This search asks which of 12 crystals of space group Cmc2_1 reaches a volume per atom of 15.2 Å³, with a tolerance of 0.7 Å³. The calculations use rev-vdW-DF2 in VASP and treat the candidates one by one. The table below gives the mean atomic mass of each candidate, a value we already know before the search begins.

| candidate | mean atomic mass (u) |
|---|---|
| Sn2SbS2Cl3 | 66 |
| MgGeO2 | 32 |
| GeSn3Se4 | 93 |
| ZnGeO2 | 43 |
| CuGeO2 | 42 |
| GeO | 44 |
| AlHO2 | 15 |
| Sn2SbS2Br3 | 83 |
| SnTe | 123 |
| Ge4Se3S | 70 |
| SiTe | 78 |
| ClF3 | 23 |

Earlier results for crystals of space group Cmc2_1 show that those with a higher mean atomic mass mostly have a larger volume per atom as well, and we can use this to guide our choice.

To get started, we calculate Sn2SbS2Cl3 and obtain 28.1 Å³.

The result is too high. Following our rule, we turn to AlHO2, which has a lower mean atomic mass of 15 u, and obtain 8.1 Å³.

From a linear estimate based on the last two results, the target lies at a mean atomic mass of about 33 u. Among those left, MgGeO2 is nearest (32 u) and gives 12.0 Å³.

Estimate by straight line: mean atomic mass ≈ 46 u. Next GeO (44 u): 15.1 Å³.

With this result we have found the crystal we were after, and no further calculations are needed. In total, the search for 15.2 Å³ took four runs.